### Screening films that contain gallium by minimum direct gap

We searched 12 films that contain gallium for a minimum direct gap of 2.43 eV within 0.06 eV, running r2SCAN in VASP on one candidate at a time. From earlier calculations, the candidates had the following values of mean nearest-neighbour distance:

<table>
<tr><th>candidate</th><th>crystal structure</th><th>film</th><th>mean nearest-neighbour distance (Å)</th></tr>
<tr><td>AlGa2As3(11-20)</td><td>P3m1</td><td>4.0 Å</td><td>2.39</td></tr>
<tr><td>Ga4InP5(010)</td><td>Cm</td><td>3.9 Å</td><td>2.30</td></tr>
<tr><td>GaTlSe2(100)</td><td>I4/mcm</td><td>15.9 Å</td><td>2.63</td></tr>
<tr><td>Ga2SbAs(11-20)</td><td>P3m1</td><td>6.2 Å</td><td>2.49</td></tr>
<tr><td>GaInAsN(11-20)</td><td>P3m1</td><td>3.7 Å</td><td>2.03</td></tr>
<tr><td>GaIn3Sb2As2(010)</td><td>Cm</td><td>8.8 Å</td><td>2.59</td></tr>
<tr><td>GaAlSb2(010)</td><td>Pmc2_1</td><td>22.5 Å</td><td>2.65</td></tr>
<tr><td>GaIn2SbAs2(010)</td><td>Imm2</td><td>12.9 Å</td><td>2.56</td></tr>
<tr><td>Ga2BAs3(11-20)</td><td>P3m1</td><td>5.8 Å</td><td>2.25</td></tr>
<tr><td>GaAgO2(11-20)</td><td>R-3m</td><td>6.0 Å</td><td>1.93</td></tr>
<tr><td>GaBN2(11-20)</td><td>P3m1</td><td>8.6 Å</td><td>1.60</td></tr>
<tr><td>GaAs(001)</td><td>Pa-3</td><td>7.1 Å</td><td>2.42</td></tr>
</table>

The choice was guided by earlier results for films that contain gallium: a larger mean nearest-neighbour distance mostly went with a smaller minimum direct gap.

1. For the first candidate, GaAs(001), the minimum direct gap came out as 1.91 eV.
2. This was too low, so the next candidate had a smaller mean nearest-neighbour distance: Ga2BAs3(11-20), at 2.25 Å. It gave 0.45 eV.
3. Contrary to the rule of thumb, Ga2BAs3(11-20) took the result further from the target. The mean nearest-neighbour distance alone did not decide the outcome, and we continued. To bring the value up, we picked GaBN2(11-20), with a smaller mean nearest-neighbour distance of 1.60 Å, and obtained 2.45 eV.

This was the crystal the search had been looking for, found after three runs.